Here the question is which of 12 crystals that contain gallium reaches a mean nearest-neighbour distance of 2.04 Å, within 0.03 Å. The candidates are calculated with LDA in SIESTA 5.4.2, one at a time. For each candidate we already know the mean atomic mass, as the following table shows.

```
candidate      structure  mean atomic mass (u)
Al3GaIn4Se5S3         Pm                    69
Ga7As5P2             R3m                    66
LiGa2Pt          Heusler                    85
Ga4In2AsP5            Cm                    62
GaB2As3             P3m1                    53
AlGa2InAsP3           Cm                    56
AlGa3In2As6         P31m                    76
GaB2P3              P3m1                    31
ScGa3C3            P-6m2                    41
Ga2Ge2Te5          P-3m1                   103
GaSb            wurtzite                    96
Al2Ga3InN6          P3m1                    38
```

Earlier results for crystals that contain gallium show that those with a higher mean atomic mass mostly have a larger mean nearest-neighbour distance, and this guides the choice of candidates.

Our first choice is AlGa2InAsP3, and its mean nearest-neighbour distance turns out to be 2.39 Å. This is too high, so a crystal with a lower mean atomic mass comes next: GaB2P3, with 31 u. It gives 2.04 Å. This matches the target within the tolerance, so this crystal is the one we were looking for.